# A wanted pressure for Ru (hcp) by adjusting the isotropic strain

Sought: the isotropic strain that brings the pressure of Ru (hcp) to 10 GPa, within 2 GPa. Each run uses PBEsol in the unnamed plane-wave code. Runs are restricted to -3, -2.5, -2, -1.5, -1, -0.5, +0.5, +1, +1.5, +2, +2.5 and +3 %, and the search is confined to these settings.

Starting at +3 %, the result is -25 GPa. It is known that compressing the lattice raises the pressure. Because the current value is too low, the next run used +2 % and obtained -18 GPa. The last two runs, joined by a straight line, point to about -2.00 %. At -2 %, the nearest available setting, the result is 24 GPa. A straight line through the last two runs reaches the target at about -0.67 %. The nearest available setting, -0.5 %, gives 5 GPa. By a straight line through the last two runs, the target lies at about -0.89 %. Taking the nearest setting, -1 %, the result is 11 GPa. This is within the tolerance. The search is complete after five runs.